# Which of the crystals of space group Imm2 reaches a target minimum direct gap

We search among 11 crystals of space group Imm2 for one with a minimum direct gap of 2.72 eV within 0.10 eV, computing one candidate at a time with r2SCAN in GPAW.

We start from the mean atomic mass, which is known for all candidates:

```
candidate	mean atomic mass (u)
Si3Sn2O10	32.1
ZnCd2Te3	112.2
B3As2P	35.5
Ga3As2P	65.0
Lu4Cu4Se7S	96.2
AlIn2SbP2	73.4
SrGe6N8	42.4
B3Sb2As	58.5
Al3As2P	43.6
CsRbSnI5F	110.1
Si3Ge3N8	29.6
```

Among crystals of space group Imm2, a higher mean atomic mass has mostly gone together with a smaller minimum direct gap in earlier results, and the search makes use of this.

Candidate one is ZnCd2Te3, which yields 1.31 eV. To raise the result, we pick AlIn2SbP2, whose mean atomic mass is lower at 73.4 u. The calculation gives 0.69 eV. With AlIn2SbP2 we move away from the target despite its mean atomic mass. We keep searching. To raise the result, we pick Si3Ge3N8, whose mean atomic mass is lower at 29.6 u. The calculation gives 2.69 eV. With its value inside the tolerance around the target of 2.72 eV, this crystal completes the search after three runs.